# Screening of crystals that contain tungsten for a target minimum direct gap

Which of 9 crystals that contain tungsten has a minimum direct gap of 3.1 eV within 0.1 eV? To answer this, candidates were calculated one after another using PBEsol as implemented in CP2K.

Each candidate's formation energy is already known from earlier calculations, and the values are tabulated as follows.

| candidate | structure | formation energy (eV/atom) |
|---|---|---|
| WSn3Pb3O12 | R3 | −1.484 |
| CaWPb2O6 | Fm-3m | −2.069 |
| WMoO6 | Cmm2 | −2.080 |
| La2WO6 | Ccce | −3.051 |
| WSiGeO6 | P2 | −1.824 |
| BaWSe4 | I4_1/a | −0.700 |
| MgWO4 | I4_1/amd | −2.344 |
| TiWO5 | Pmc2_1 | −2.512 |
| WO3 | P2_1/c | −2.292 |

For crystals that contain tungsten, earlier calculations indicate that the minimum direct gap is mostly smaller where the formation energy is higher. This relation informed the order in which candidates were examined. Starting with WMoO6, the calculated minimum direct gap is 1.0 eV. The value lies below the target. The next candidate, La2WO6, has a lower formation energy of −3.051 eV/atom and yields 3.1 eV. The search thus ends with this crystal, whose value agrees with the target of 3.1 eV within the tolerance.